At which shear strain between [110] and [001] does the minimum direct gap of YSc2InN4 (I4/mmm) reach 0.562 eV, within 0.008 eV? We answer this with PBEsol calculations in VASP 6.6.1. The available settings are 0, +2.25, +4.5 and +6.75 %. Runs at any other setting are not possible.

The first run, at 0 %, gives 0.601 eV. The first setting lies at the end of the range. Its value is too high. So the search continues on the one side that is left, with +4.5 %. This gives 0.507 eV.

We draw a straight line through the last two results. It meets the target near +1.9 %. We run at +2.25 %, the closest setting, and get 0.568 eV. The result at +2.25 %, 0.568 eV, lies within the tolerance. We stop after three runs.